At which share of Sn replaced by Hf does the volume per atom of CaSnO3 (Pnma) come to 12.660 Å³, within 0.004 Å³? Runs with SevenNet-l3i5+D3(BJ) in SevenNet 0.13.0 were made to find out. Runs were possible only at the following settings: 0, 25, 50, 75 and 100 %.

The search began at 100 %, which gave 12.677 Å³.

With the first run already at the end of the available settings and its result too high, only one side was left to search. The run at 50 % followed and gave 12.650 Å³.

The last two runs, joined by a straight line, met the target near 69 %. The next run used 75 %, as near as was available, and gave 12.659 Å³.

The value lay within the tolerance, which ended the search.

Each run described above appears below, in the order in which it was made.

| share replaced (%) | volume per atom (Å³) |
|---|---|
| 100 | 12.677 |
| 50 | 12.650 |
| 75 | 12.659 |